The aim was to find which of 12 crystals of space group Amm2 had a minimum optical phonon frequency of 31.03 cm⁻¹, within 5.00 cm⁻¹. The minimum optical phonon frequency was calculated with r2SCAN in VASP for one candidate at a time. Values of the mean nearest-neighbour distance for each candidate were available from earlier calculations and are listed in the following table.

\begin{tabular}{lr}
\hline
candidate & mean nearest-neighbour distance (Å) \\
\hline
Si5Ge3 & 2.376 \\
Ga3InAs4 & 2.476 \\
CsSN & 2.084 \\
TiSi3C4 & 1.903 \\
K2PtI3Br & 2.807 \\
Al4BiP3 & 2.416 \\
Ge7Pb & 2.494 \\
Al4AsP3 & 2.379 \\
AlB3P4 & 2.026 \\
In4AsP3 & 2.567 \\
ZrSi3C4 & 1.922 \\
HfSi3C4 & 1.919 \\
\hline
\end{tabular}

Earlier work on crystals of space group Amm2 had shown a general tendency for a larger mean nearest-neighbour distance to accompany a lower minimum optical phonon frequency, and the search followed this tendency.

Starting with AlB3P4, the calculation gave 128.59 cm⁻¹. Being too high, the result led to the choice of In4AsP3, a crystal with a larger mean nearest-neighbour distance of 2.567 Å, which yielded 48.40 cm⁻¹. The value lay above the target, so the search moved to a larger mean nearest-neighbour distance. For K2PtI3Br, with 2.807 Å, the calculation gave 32.13 cm⁻¹. With this result the search was complete, as the crystal met the target.